# Finding the biaxial strain in the (001) plane that gives TiCoSb (half-Heusler) a chosen mean nearest-neighbour distance

We want to find the biaxial strain in the (001) plane at which TiCoSb (half-Heusler) has a mean nearest-neighbour distance of 2.537 Å, give or take 0.001 Å. To get there we run PET-OMAD-S calculations in UPET. The settings we can run are 0, +0.8, +1.6 and +2.4 %, and those are the only ones available to us.

Starting at 0 %, we get 2.519 Å.

The result is too low. It helps to recall that stretching a crystal usually moves its atoms apart. Following that, we try +1.6 %, which gives 2.537 Å.

This result is close enough to the target of 2.537 Å, which ends the search.